Using UPET with PET-OMat-S, we determine the share of Si replaced by Ga at which the lattice parameter b of HfTiSi4 (Amm2) comes to 3.680 Å, allowing a tolerance of 0.003 Å. Runs are limited to 0, 5, 12.5 and 25 %, and no intermediate settings are available.

A first calculation is made at 5 % and gives 3.639 Å. The value falls short of the target. Since one run alone does not indicate the direction, we try 12.5 % next and obtain 3.654 Å. From the last two runs, a linear estimate puts the target at roughly 25.5 %. The run at 25 %, the nearest available setting, gives 3.682 Å. This agrees with the target of 3.680 Å within the tolerance, and the search ends after three runs.